### Which of the crystals that contain sulfur has the wanted minimum direct gap?

The question is which of 13 crystals that contain sulfur has a minimum direct gap of 1.676 eV, within 0.100 eV. It is answered by calculating the minimum direct gap of the candidates one by one, with r2SCAN+SOC in the unnamed code. Before the search is started, the known values of formation energy for the candidates are listed, taken from earlier calculations.

```
candidate,formation energy (eV/atom)
ZnAg2SiSe2S2 (C2),-0.515
Mg3SeS2 (Imm2),-1.594
Ca3SiS (P3m1),-0.952
GaAuS2 (I-42d),-0.454
CaCu2SiSeS3 (Cm),-0.967
In2CuAgS4 (I-4),-0.622
BeCu2SiSeS3 (Cm),-0.655
NaGaSnS4 (I-4),-0.857
LiGaSnS4 (I-4),-0.879
GaAuSnS4 (I-4),-0.463
ZnCu2SiSe2S2 (C2),-0.584
Cd4SeS3 (P3m1),-0.805
LiGaS2 (I-42d),-1.214
```

Earlier results for crystals that contain sulfur show that those with a higher formation energy mostly have a smaller minimum direct gap. This is used to guide the choice of the next candidate. The search is started with LiGaSnS4. Its minimum direct gap comes out as 2.747 eV. A higher formation energy should bring the value down, so ZnCu2SiSe2S2 is chosen, with -0.584 eV/atom. Its result is 1.224 eV. A linear estimate from the last two results gives a formation energy of about -0.672 eV/atom for the target. Among those left, BeCu2SiSeS3 is nearest with -0.655 eV/atom. It gives 1.729 eV. The crystal that was sought has thus been found.